To find a volume per atom of 13.73 Å³, within 0.40 Å³, among 10 crystals that contain vanadium, we calculate the volume per atom of single candidates in turn, with PBE in the unnamed code. The table below lists the mean atomic mass of each candidate, which is already known.

```
candidate   structure  mean atomic mass (u)
TaVN2            Pmmm                 64.98
V2SiN2          P-6m2                 31.60
VSi2           P6_422                 35.70
VMo3S8           R-3m                 49.61
VAl4N2          P-3m1                 26.70
V3Al13            R32                 31.47
NaVSe2           R-3m                 57.97
VBe3       Cu3Au type                 19.49
VSi              R-3m                 39.51
V3MoS8           R-3m                 42.10
```

For crystals that contain vanadium, earlier results suggest that mean atomic mass and volume per atom mostly rise together. A candidate with a higher mean atomic mass is therefore likely to have a larger volume per atom, and we choose accordingly. We begin with TaVN2, for which the calculation gives 17.08 Å³. This is too high, so we turn to a crystal with a lower mean atomic mass: NaVSe2, whose mean atomic mass is 57.97 u. It gives 22.46 Å³. The result for NaVSe2 moved away from the target, against the rule of thumb, so the mean atomic mass is not all that counts. We continue the search. Since we are above the target, we choose a crystal with a lower mean atomic mass. V3Al13, at 31.47 u, gives 15.53 Å³. The last two results, joined by a straight line, reach the target at a mean atomic mass of roughly 24.59 u. VAl4N2, with 26.70 u, is the nearest candidate left, and its result is 13.45 Å³. This value is within the tolerance, so this crystal is the one we wanted.